**Locating a target linear thermal expansion coefficient at 300 K among crystals of two elements**

Calculations with PBEsol in VASP are made for one candidate at a time, to find which of 14 crystals of two elements has a linear thermal expansion coefficient at 300 K of 18.29 ×10⁻⁶/K within 0.50 ×10⁻⁶/K.

The candidates are listed below together with their Debye temperature, taken from earlier calculations.

| candidate | structure | elastic Debye temperature (K) |
|---|---|---|
| YCu | CsCl type | 299.36 |
| CdPt | WC type | 240.99 |
| KW3 | Fm-3m | 258.55 |
| VO | Pm-3m | 828.03 |
| TiAs | NiAs type | 436.78 |
| Pt3Rh | Cu3Au type | 305.92 |
| FeSe2 | Pa-3 | 505.78 |
| LaY | P4/mmm | 195.56 |
| OsRe | Pmma | 463.19 |
| Sr2Sn | Pnma | 181.26 |
| TeSe | C2 | 197.41 |
| SiGe7 | P-43m | 370.94 |
| NaPb3 | Cu3Au type | 130.70 |
| MgTe2 | Pa-3 | 225.35 |

Among crystals of two elements, a smaller linear thermal expansion coefficient at 300 K is mostly seen where the Debye temperature is higher, according to earlier results. This guides the selection.

1. The first candidate is SiGe7, for which a linear thermal expansion coefficient at 300 K of 5.78 ×10⁻⁶/K is obtained.
2. This is too low, so a crystal with a lower Debye temperature is taken next: NaPb3, with 130.70 K. It gives 23.82 ×10⁻⁶/K.
3. The last two results, joined by a straight line, suggest a Debye temperature of about 204.34 K. Among those left, TeSe (197.41 K) is closest, and it gives 17.98 ×10⁻⁶/K.

This crystal is therefore the one sought, and the search is ended.